We look for the pressure at which the mean nearest-neighbour distance of SiO2 (rutile) reaches 1.7613 Å, within 0.0009 Å, and answer this with PBEsol calculations in VASP. We restrict the search to 0, 4, 8 and 16 GPa, since the setup allows runs at these settings only.

At 16 GPa, the first calculation yields 1.7493 Å. The last run leaves the value too low. It is known that pressure usually brings the atoms closer together. Accordingly, the next run takes 8 GPa, giving 1.7585 Å. A linear estimate from the last two runs puts the target near 5.6 GPa. We run the nearest available setting, 4 GPa, and get 1.7632 Å. The search ends without a match. Settings 4 GPa and 8 GPa are neighbours and enclose 1.7613 Å, yet both miss the tolerance. Of the two, 4 GPa gives the closer value, 1.7632 Å, and a linear estimate places the target near 5.6 GPa.